Task: find which of 12 crystals of space group P3m1 has an elastic constant C44 of 36 GPa, within 7 GPa. Elastic constant C44 calculated one candidate at a time with r2SCAN in the unnamed code. Earlier calculations give the following volume per atom for the candidates.

| candidate | volume per atom (Å³) |
|---|---|
| TaVMoP3 | 14.51 |
| GaAlSb2 | 29.15 |
| Ge11Pb | 24.21 |
| Mg2Cd2TeSe3 | 29.28 |
| TaWC | 13.09 |
| AgRhRu2 | 14.47 |
| Al6SbAs5 | 23.91 |
| HfRuN | 13.40 |
| MgCd3O4 | 15.20 |
| CuPtIrRu | 13.86 |
| ZrHf2C2N | 12.39 |
| Al2PN | 14.98 |

Earlier results for crystals of space group P3m1 show that a larger volume per atom mostly goes with a lower elastic constant C44. This guides the choice of candidates here.

1. TaWC first. Result 162 GPa.
2. Too high, so the search moves to a larger volume per atom. Al6SbAs5, with 23.91 Å³, gives 37 GPa.

This crystal fits. No further candidates checked.